# Searching crystals that contain gallium for the desired band gap

The aim here is to find which of 13 crystals that contain gallium has a band gap of 2.47 eV within 0.09 eV, calculating the band gap with PBE in Quantum ESPRESSO for one candidate at a time. Known from earlier work, the mean nearest-neighbour distance of each candidate appears in the table below.

| candidate | mean nearest-neighbour distance (Å) |
|---|---|
| AlGa2InAs2N2 (P3m1) | 2.176 |
| Y6GaInN8 (C2/m) | 2.379 |
| AlGa2N3 (Cmc2_1) | 1.923 |
| Sc2GaN3 (P3m1) | 2.037 |
| Ga3P2N (Cc) | 2.123 |
| Al2Ga3N5 (I-4m2) | 1.938 |
| Ta2Ga (P6_3/mmc) | 2.700 |
| GaIn2Sb2P (I-4m2) | 2.660 |
| Y2Sc3GaN6 (Cm) | 2.225 |
| GaIn2Sb3 (Cmc2_1) | 2.748 |
| Al4GaP5 (I-4m2) | 2.383 |
| V12Ga3Si (Fm-3) | 2.414 |
| Ga3In3WO12 (R3) | 1.967 |

For crystals that contain gallium, previous results indicate that the band gap is mostly smaller when the mean nearest-neighbour distance is larger, and the search made use of this. For Y6GaInN8, the first candidate, the calculated band gap is 0.88 eV. The value is too low, which points to a crystal with a smaller mean nearest-neighbour distance, and AlGa2N3, whose mean nearest-neighbour distance is 1.923 Å, yields 2.51 eV. That matches 2.47 eV within the tolerance, so this crystal is the one being looked for.